## Finding the pressure that gives La4InSi4Sn (P4/m) a chosen lattice parameter c

For La4InSi4Sn (P4/m), we look for the pressure at which the lattice parameter c equals 4.5005 Å within 0.0030 Å. Each run uses PET-OMAD-S in UPET 0.3.1. The calculations cover only the settings 0, 1.5, 3, 4.5 and 6 GPa.

The search opens with a run at 6 GPa. It yields 4.4779 Å.

The value so far is too low. Since pressure usually shortens the lattice parameters, the next run moves to 3 GPa, which gives 4.5004 Å.

This lies within the tolerance, and the search ends after two runs.